Finding the biaxial strain in the (0001) plane that gives ScFeBi2O6 (R3) a target in-plane stress

We determine the biaxial strain in the (0001) plane at which ScFeBi2O6 (R3) has an in-plane stress of -2.0 GPa. The tolerance is 0.4 GPa. Calculations use SevenNet-0 as implemented in SevenNet. Calculations are available only at -2, -1, +1 and +2 %.

Our first run uses +1 % and returns 2.2 GPa. The current result is too high. It is known that more stretching needs more tensile stress. This points to -2 %, which yields -4.1 GPa. A straight line through the last two runs reaches the target near -1.0 %. The nearest available setting is -1 %. It gives -2.1 GPa. The search is complete after three runs, as this result lies within the tolerance.